We look for the biaxial strain in the (0001) plane that gives Zn2Cd2HgS5 (R3m) a mean nearest-neighbour distance of 2.420 Å, within 0.001 Å, using PBEsol calculations in CP2K. For this exercise, the available settings are limited to 0, +1, +2 and +3 %.

A first calculation at +3 % yields 2.436 Å. So far the result is too high, and it is known that stretching a crystal usually moves its atoms apart. The search therefore continues with +1 % and obtains 2.420 Å. This result lies within the tolerance, and the search ends here.